Tuning the density of SrSnO3 (P4/mbm) by biaxial strain in the (001) plane

Which biaxial strain in the (001) plane gives SrSnO3 (P4/mbm) a density of 6.024 g/cm³? The tolerance is 0.010 g/cm³. Runs with MACE-MPA-0 in MACE settle this. The permitted settings are -0.8, 0, +0.8 and +1.6 %. Runs at other settings are not possible.

A first calculation at +0.8 % yields 6.092 g/cm³. The result up to now is too high. The relevant fact is that stretching a crystal usually lowers its density. This points toward +1.6 %. At +1.6 % the value is 6.026 g/cm³. This is close enough to the target. No further runs are needed.